Finding the biaxial strain in the (0001) plane that gives Ce2ZrO6 (P-3m1) a chosen band gap

Which biaxial strain in the (0001) plane gives Ce2ZrO6 (P-3m1) a band gap of 1.764 eV, within 0.007 eV? We answer this with PBE calculations in CP2K 2026.2. The answer has to come from a fixed set of settings, because runs are possible only at -0.8, 0, +0.8 and +1.6 %.

A first calculation at 0 % gives 1.717 eV.

The value lies below the target. A single run gives no direction, so we add a second run at +1.6 %, which gives 1.629 eV.

A linear estimate from the last two runs points to about -0.85 %. We run at -0.8 %, the closest setting we have, and get 1.769 eV.

We are now within the tolerance, so no further run is needed. The search takes three runs in total.